# Which of the crystals of three elements has the minimum direct gap we are after?

We are looking for a crystal with a minimum direct gap of 1.591 eV, within 0.100 eV, among 14 crystals of three elements. The minimum direct gap of each candidate is calculated with G0W0@r2SCAN in VASP, one by one. The structures themselves were not relaxed in these calculations. That step had been done earlier with r2SCAN.

What we already know is the mean atomic mass of each crystal:

```
candidate         mean atomic mass (u)
ZrSi4C5 (P3m1)                    26.4
MgZn3Te4 (P3m1)                   91.4
GaAl3N4 (P-43m)                   25.8
CaMg3Se4 (Cm)                     53.6
PtSnSe4 (Imma)                   104.9
MgZn3S4 (P3m1)                    43.6
Ca3V2O8 (C2/m)                    26.9
Zn5Te4Se (Cm)                     91.6
Hf2CN4 (P-3m1)                    60.7
Al2Ga3Sb5 (Imm2)                  87.2
MgZn3Se4 (P3m1)                   67.0
Ti3GeO8 (Pmmm)                    28.7
ZnCd5Te6 (P3m1)                  116.1
HfGeO4 (Cmmm)                     52.5
```

The choice is guided by a pattern seen earlier in crystals of three elements. Those whose mean atomic mass is higher mostly have a smaller minimum direct gap. We start with MgZn3S4, which comes out at 3.818 eV. The result is above the target, so we turn to a crystal with a higher mean atomic mass, namely Zn5Te4Se (91.6 u), which gives 2.339 eV. A linear estimate from the last two results points to a mean atomic mass near 115.9 u. Of those still untested, ZnCd5Te6 is closest at 116.1 u, and it comes out at 1.662 eV. That matches the target of 1.591 eV, so this crystal is the one the search was after.